The aim is to find the strain along [1-100] under uniaxial stress at which the mean nearest-neighbour distance of GeBi4Te7 (P-3m1) comes to 3.1116 Å, within 0.0010 Å. Calculations with rVV10 in the unnamed code are used for this. Calculations are possible at -2.25, -1.5, -0.75 and 0 % and at no other settings.

The initial run at −1.5 % gives a value of 3.1092 Å. The value obtained is too low. Physically, stretching a crystal usually moves its atoms apart. The search accordingly proceeds to −0.75 %, with a result of 3.1155 Å. No setting meets the tolerance. The target of 3.1116 Å lies between the results for −1.5 % and −0.75 %, which are neighbouring settings, but neither result is close enough. The closer of the two is −1.5 %, with 3.1092 Å. A straight line between the two results reaches the target at about −1.21 %.